### On the choice of biaxial strain in its plane for a given minimum direct gap of Bi2Te2Se (single layer)

The question addressed is which biaxial strain in its plane brings the minimum direct gap of Bi2Te2Se (single layer) to 1.145 eV, within 0.007 eV. Answers are obtained from PBEsol calculations carried out in GPAW. Within this study, a crystal can be evaluated at -0.8, 0, +0.8 and +1.6 % only.

At 0 %, the initial calculation yields 1.161 eV. This is above the target, and a single run does not show in which direction to move. A second run is therefore made at +0.8 %, giving 1.125 eV. The adjacent settings 0 % and +0.8 % enclose the target of 1.145 eV between their results, and no further setting lies between them. Neither result is within the tolerance. The closest result is that of 0 %, 1.161 eV, and a straight line between the two reaches the target near +0.36 %.